At which pressure does the change in volume per atom of InBP2 (R3m) reach -3.31 %, within 0.30 %? Calculations with PBEsol in GPAW 26.7.0 answer this question. Runs are restricted to 1.5, 3, 4.5 and 6 GPa, and no intermediate settings can be computed.

The search begins at 6 GPa, which gives -6.84 %. A value that is too low, from a first run at an extreme setting, leaves settings on one side only. Next in line was 4.5 GPa, which gave -5.11 %. According to a straight line through the last two runs, about 2.9 GPa should meet the target. The run at 3 GPa, the closest setting, gives -3.48 %. Since the result falls within the tolerance of the target, the search ends.